Exercise: which of 14 crystals of space group Cmm2 has a formation energy of -0.817 eV/atom, within 0.100 eV/atom? The formation energy is calculated with SevenNet-l3i5 in SevenNet, one candidate at a time. From earlier calculations, the candidates have the following values of mean nearest-neighbour distance.

| candidate | mean nearest-neighbour distance (Å) |
|---|---|
| Ba3Ti2SnO9 | 2.13 |
| HfGe2SnO8 | 1.95 |
| MnFe2CoB2 | 2.13 |
| Sc3In5N8 | 2.14 |
| MnFe2PdB2 | 2.18 |
| MnFe2NiB2 | 2.13 |
| MnFe2Co8Ni | 2.45 |
| TiTaWMo | 2.66 |
| SiGeSn2O8 | 1.89 |
| HfTiTaNbO8 | 2.03 |
| NbIr2RuO8 | 1.99 |
| Zr2Hf2H7O | 2.08 |
| Mg2BiSb3O12 | 2.03 |
| Ba2SrZr3O9 | 2.26 |

Use the trend found earlier for crystals of space group Cmm2: a larger mean nearest-neighbour distance mostly means a higher formation energy.

1. First, NbIr2RuO8. Its formation energy comes out as -1.284 eV/atom.
2. Since the value is too low, Zr2Hf2H7O follows, its mean nearest-neighbour distance being larger at 2.08 Å. It yields -0.749 eV/atom.

This is the one looked for. It agrees with -0.817 eV/atom within the tolerance.